Tuning the minimum direct gap of Mg2ZnCdS4 (I-42m) by biaxial strain in the (001) plane

Calculations with HSE06@PBE, run in GPAW 26.7.0, were set up to find the biaxial strain in the (001) plane at which the minimum direct gap of Mg2ZnCdS4 (I-42m) reached 3.15 eV, give or take 0.02 eV. All crystal structures had been relaxed beforehand using PBE. Only a fixed set of settings was available for the simulations: -2.4, -1.2, 0, +1.2 and +2.4 %.

Starting at −2.4 %, the calculation returned 3.30 eV.

An extreme setting opened the search and produced a value above the target. The next step therefore went the only way left, to 0 %, where the result was 3.28 eV.

That step went the right way but not far enough, so the next run was at +1.2 %, further on. It gave 3.21 eV.

Fitting a straight line to the last two runs gave an estimate of about +2.2 %. The closest available setting was +2.4 %, and it yielded 3.12 eV.

No setting hit the mark. The neighbours +1.2 % and +2.4 % bracketed 3.15 eV, yet both missed by more than the tolerance allowed. Of the two, +2.4 % came closest, with 3.12 eV, and a straight line through both results crossed the target near +2.0 %.

The table below lists every run described above, in the order in which it was made.

```
strain (%),minimum direct gap (eV)
-2.4,3.30
0,3.28
1.2,3.21
2.4,3.12
```